# Finding the right pressure for a chosen band gap in Zn2TeSe (P-4m2)

At which pressure does the band gap of Zn2TeSe (P-4m2) reach 1.113 eV, within 0.010 eV? Calculations with PBEsol in VASP can answer this. Runs were possible at a fixed set of settings only. These were 0, 2, 4 and 6 GPa.

We start at 0 GPa. The result is 0.910 eV.

The first run sat at one end of the range of settings, and its value was too low. That leaves only settings on one side. The next run uses 2 GPa. It gives 0.996 eV.

Draw a straight line through the last two points. It reaches the target near 4.7 GPa. At 4 GPa, the nearest option, the result is 1.065 eV.

A linear estimate puts the target at roughly 5.4 GPa. We try 6 GPa, the nearest setting, and get 1.116 eV.

The value is within the tolerance. No further runs are needed.